Looking for the right ionisation energy among films that contain indium

We are looking for a crystal with an ionisation energy of 5.69 eV, within 0.05 eV, among 11 films that contain indium. The ionisation energy of each candidate is calculated with SCAN in GPAW, one by one. The atomic positions and cell shapes come from an earlier relaxation with PBE.

We can start from earlier results, which give the following values of band gap for the candidates.

| candidate | crystal structure | film | band gap (eV) |
|---|---|---|---|
| Ga2InAsP2(100) | – | 8 Å, As at the surface | 1.478 |
| In3SbAs2(110) | – | 13 Å, Sb at the surface | 0.369 |
| GaIn2SbAs2(010) | Imm2 | 6.5 Å | 0.435 |
| AlInS3(10-10) | R-3 | 7.3 Å | 1.812 |
| CuInS2(11-20) | P3m1 | 5.9 Å | 0.582 |
| Ga4In2SbAsP4(100) | – | 8 Å, Sb at the surface | 1.357 |
| InP(110) | zinc blende | 10.5 Å | 1.315 |
| InAs(110) | – | 13 Å, As at the surface | 0.661 |
| LiInTe2(110) | I-42d | 11.5 Å | 1.923 |
| GaInN2(100) | Pmn2_1 | 10.2 Å | 1.019 |
| GaIn2N3(100) | I-4m2 | 5.2 Å | 0.617 |

Past results for films that contain indium point the way, since a larger band gap in these crystals has mostly come with a higher ionisation energy. The search begins with LiInTe2(110), giving 5.86 eV. That is too high, so the next pick has a smaller band gap: AlInS3(10-10), at 1.812 eV. It gives 6.68 eV. AlInS3(10-10) breaks the rule of thumb. Its result lies further from the target, which shows that the band gap alone does not decide the outcome. Since the last result is too high, GaInN2(100) is chosen next for its smaller band gap of 1.019 eV. The calculation gives 5.71 eV. This is the crystal we were looking for.